Aim: find the share of Cl replaced by Br at which BeCl2 (Ibam) has a volume per atom of 22.95 Å³, within 0.20 Å³. Calculations with r2SCAN+D3(BJ) in VASP 6.6.1. Available settings for the runs: 0, 25, 50, 75 and 100 %. No other values can be run.

Initial setting 50 %. Result: 24.23 Å³.

The value is above the target, and the direction is not yet known. Second run at 75 % gives 25.41 Å³.

A straight line through the last two runs reaches the target at about 23 %. Nearest available setting 25 %: 23.00 Å³.

That meets the target 22.95 Å³ within tolerance. Search stopped after three runs.